Which of 11 point defects in crystals that contain selenium has a change in volume per atom of 1.85 %, within 0.20 %? We calculated the change in volume per atom with PBEsol in the unnamed plane-wave code, one candidate at a time.

For each candidate, the distance to the site's neighbours is already available from earlier calculations and is given in the table below.

```
candidate    crystal structure                      defect  mean distance to neighbours (Å)
Zn3TeSeS                  P3m1  Cl-doped, cell of 36 atoms                            2.638
GaAgSe2                  I-42d  Zn-doped, cell of 40 atoms                            2.430
Nb3Se4                  P6_3/m  Br-doped, cell of 42 atoms                            2.746
GaCuHg2Se4               I-42m  Cd-doped, cell of 32 atoms                            2.627
GaInCuAgSe4                I-4  Pb-doped, cell of 32 atoms                            2.885
ZnCr2Se2O2                  Cm  Bi-doped, cell of 28 atoms                            2.755
Cd3Se2S                     Cm                      25% Br                            2.842
SrGa2Te2Se2               Cccm  Sb-doped, cell of 28 atoms                            2.625
Ga2TeSe2                I4_1md  Bi-doped, cell of 30 atoms                            2.712
Cu2GeSe2S                 Imm2  Ga-doped, cell of 30 atoms                            2.387
MnCdTeSe                    Cm  Cl-doped, cell of 32 atoms                            2.746
```

Among point defects in crystals that contain selenium, a larger distance to the site's neighbours has mostly been found together with a larger change in volume per atom in earlier results, and the selection of candidates was guided accordingly.

For Zn-doped GaAgSe2, the first candidate, the calculation yields −0.35 %.

The value lies below the target. The next candidate, Sb-doped SrGa2Te2Se2, has a larger distance to the site's neighbours of 2.625 Å and gives 0.69 %.

Linear estimation from the two most recent results points to a distance to the site's neighbours of about 2.842 Å. Among the remaining crystals, Cd3Se2S with 25% Br, with 2.842 Å, is closest and gave 4.65 %.

Fitting a straight line to the last two points, the target corresponds to a distance to the site's neighbours near 2.689 Å. Bi-doped Ga2TeSe2, at 2.712 Å, is the nearest candidate left and yields −0.20 %.

A straight line through the two most recent results meets the target at a distance to the site's neighbours near 2.767 Å. The nearest remaining candidate, Bi-doped ZnCr2Se2O2 with 2.755 Å, gives 1.80 %.

This agrees with the target of 1.85 % within the tolerance, so this crystal is the one sought, identified after five runs.